## A target band gap among crystals of space group Imma that contain oxygen

The aim is to find, among 8 crystals of space group Imma that contain oxygen, a crystal whose band gap is 0.83 eV within 0.05 eV. Each candidate is calculated in turn with PBE+D3(BJ) in CP2K. Before these calculations, all structures had been relaxed with PBEsol. Each candidate comes with a known mean atomic mass:

| candidate | mean atomic mass (u) |
|---|---|
| ZnCdGeO4 | 44.92 |
| ZnAlGaO4 | 32.30 |
| SrSnO3 | 50.87 |
| MgZnGeO4 | 32.33 |
| CuAgO4 | 39.24 |
| SnPbO3 | 74.78 |
| MgZnSnO4 | 38.91 |
| ZnAlInO4 | 38.74 |

Within crystals of space group Imma that contain oxygen, mean atomic mass and band gap mostly move in opposite directions in earlier results, with a higher mean atomic mass giving a smaller band gap. This guides which candidate comes next. Calculated first, MgZnGeO4 gives a band gap of 1.88 eV. That is too high, so a crystal with a higher mean atomic mass comes next: ZnCdGeO4, with 44.92 u. It gives 0.81 eV. This crystal meets the target within the tolerance, which ends the search.